Task: find which of 13 crystals of space group P-6m2 that contain phosphorus has a density of states near the Fermi level of 0.26 states/eV per atom, within 0.03 states/eV per atom. The density of states near the Fermi level is calculated for one candidate at a time with rev-vdW-DF2 in VASP 6.6.1. The following mean nearest-neighbour distances come from earlier calculations on the candidates.

<table>
<tr><th>candidate</th><th>mean nearest-neighbour distance (Å)</th></tr>
<tr><td>CrPCl</td><td>2.3992</td></tr>
<tr><td>VMoP2I2</td><td>2.5465</td></tr>
<tr><td>NbPF</td><td>2.4211</td></tr>
<tr><td>RuPI</td><td>2.5629</td></tr>
<tr><td>W2P3</td><td>2.3360</td></tr>
<tr><td>InBPN</td><td>2.3219</td></tr>
<tr><td>NiBPN</td><td>1.8176</td></tr>
<tr><td>CrWP2I2</td><td>2.5650</td></tr>
<tr><td>TiWP2Cl2</td><td>2.5366</td></tr>
<tr><td>WPCl</td><td>2.5145</td></tr>
<tr><td>AlP</td><td>2.3011</td></tr>
<tr><td>TiBPN</td><td>1.8995</td></tr>
<tr><td>TaWP2I2</td><td>2.6669</td></tr>
</table>

Among crystals of space group P-6m2 that contain phosphorus, earlier results show that a larger mean nearest-neighbour distance mostly goes with a higher density of states near the Fermi level. This guides the choice of candidates. RuPI comes first and gives 1.18 states/eV per atom. Since the value is too high, the next candidate is TiBPN, whose mean nearest-neighbour distance is smaller (1.8995 Å). Result: 0.27 states/eV per atom. This is the crystal being looked for. The search ends after two runs.